This section describes a search among 10 crystals of space group Cmc2_1 for an effective electron mass of 0.09 mₑ (tolerance 0.02 mₑ). Candidates were calculated sequentially with PBE in VASP. The following table lists, for each candidate, the band gap established in earlier calculations.

| candidate | band gap (eV) |
|---|---|
| Zn3SO2 | 1.2 |
| LaSbO4 | 2.0 |
| Cs2Se3 | 0.8 |
| Zn3Te2Se | 1.0 |
| Sc2TiGeO7 | 3.1 |
| SiAs2O5 | 3.1 |
| TaInO4 | 2.1 |
| Cs2S3 | 1.4 |
| TaGaO4 | 2.4 |
| TaTlO4 | 0.8 |

Previous results for crystals of space group Cmc2_1 show a general tendency for the effective electron mass to be larger when the band gap is larger, and candidates were chosen with this in mind.

1. For Zn3SO2, taken first, the result is 0.15 mₑ.
2. Being above the target, this result points to a smaller band gap. Zn3Te2Se, with 1.0 eV, was therefore calculated next and gives 0.08 mₑ.

Its value matches the target of 0.09 mₑ within the tolerance, so this is the crystal being looked for.